Adjusting pressure to reach a target minimum direct gap for AlGaSbAs (R3m)

To identify the pressure giving a minimum direct gap of 1.68 eV (tolerance 0.01 eV) for AlGaSbAs (R3m), we performed TASK calculations in GPAW 26.7.0 at several settings. The structures employed here were taken from earlier relaxations performed with PBE. Runs are available at 0, 1, 2 and 3 GPa and at no other settings.

A calculation at 3 GPa gives a value of 1.81 eV. Since the first run was made at an extreme setting and the value obtained was too high, the remaining settings all lie on one side. Of these, 2 GPa is the next, and it gives 1.75 eV.

The last two values, joined by a straight line, point to about 0.8 GPa. Since 1 GPa is the closest available setting, it was used next and gives 1.68 eV. This meets the target of 1.68 eV: at 1 GPa, the value is 1.68 eV. In total, three runs were required.